The question for SnO2 (rutile) is at which biaxial strain in the (110) plane its band gap reaches 1.01 eV, within 0.05 eV. We answer it with PBEsol+D3 calculations in GPAW. For this study, runs are limited to 0, +1.2, +2.4 and +3.6 %, with nothing in between.

We start at +2.4 % and get 0.63 eV. This falls short of the target, but from one run the direction is unclear. A run at 0 % gives 1.10 eV. With the target somewhere between 0 % and +2.4 %, we pick +1.2 % from that range. It comes out at 0.86 eV. The search ends without a match. 0 % and +1.2 % are neighbouring settings whose results bracket 1.01 eV, yet both miss the tolerance. Best available: 0 %, with 1.10 eV. Interpolating linearly between them gives about +0.5 %.